Which biaxial strain in the (0001) plane yields the wanted minimum direct gap in Cd2TeSe (R3m)

At what biaxial strain in the (0001) plane does the minimum direct gap of Cd2TeSe (R3m) reach 0.281 eV, within 0.007 eV? Calculations with PBEsol in VASP 6.6.1 answer this. The choice of setting is limited to 0, +1, +2 and +3 %.

A first calculation at +2 % gives 0.231 eV. The value is too low, and one point gives no direction. A second run at 0 % gives 0.147 eV. A straight line through the last two results points to +3.2 %. The nearest setting we can use is +3 %. It gives 0.282 eV. This meets the target, 0.281 eV, within the tolerance. The search took three runs.